The question taken up next concerns SiC (zinc blende): which biaxial strain in the (001) plane gives it a volume per atom of 10.455 Å³, to within 0.030 Å³? It is settled by calculations with Tersoff in LAMMPS. Calculations are available at -2.4, -1.2, 0, +1.2 and +2.4 % and at no other settings.

At 0 %, the starting point, the result is 10.085 Å³.

With the current result too low, the next step follows from the fact that stretching a crystal usually gives it more volume. That step is +2.4 %, and its value is 10.440 Å³. With this result inside the tolerance, the search stops here, having taken two runs.